**Tuning the in-plane stress of CdTiO3 (R-3) by biaxial strain in the (0001) plane**

The task is to find the biaxial strain in the (0001) plane at which CdTiO3 (R-3) has an in-plane stress of 7.25 GPa, within 0.70 GPa. The runs use LDA in CP2K 2026.2. Runs can be made only at -2, -1, +1 and +2 %. Settings in between cannot be run.

First run: -1 %, giving -3.65 GPa.

Because more stretching needs more tensile stress and the current value is too low, the next setting to try is +1 %. This yields 3.55 GPa.

A straight line through the last two runs reaches the target at about +2.0 %. The nearest available setting is +2 %. It gives 6.97 GPa.

The target was 7.25 GPa. This result is within the tolerance, so the search ends.